### Selection from crystals that contain tungsten on the basis of minimum direct gap

The task is to find which of 11 crystals that contain tungsten has a minimum direct gap of 1.716 eV, to within 0.040 eV. The minimum direct gap is calculated for one candidate at a time with rev-vdW-DF2 in CP2K.

Values of formation energy from earlier calculations are available for all candidates and are given here.

| candidate | structure | formation energy (eV/atom) |
|---|---|---|
| W3Se2S4 | Cm | -0.851 |
| WSeS | R3m | -0.766 |
| WMoTe2Se2 | P-6m2 | -0.328 |
| WSe2 | P6_3/mmc | -0.535 |
| WMo3S8 | P-6m2 | -1.038 |
| WMo3Te6Se2 | Cm | -0.266 |
| W2Mo2SeS7 | Cm | -1.016 |
| W2TeS3 | Imm2 | -0.743 |
| W2SeS3 | P3m1 | -0.889 |
| WMo3Te8 | Imm2 | -0.122 |
| W4TeSe3S4 | Pm | -0.694 |

Among crystals that contain tungsten, a higher formation energy has generally gone with a smaller minimum direct gap in earlier results, and the search is steered accordingly. First candidate: WMo3Te6Se2, giving a minimum direct gap of 0.974 eV. The value falls short of the target. We therefore moved to W3Se2S4, whose formation energy is lower at -0.851 eV/atom, and obtained 1.712 eV. This is the crystal sought, and the search ends after two runs.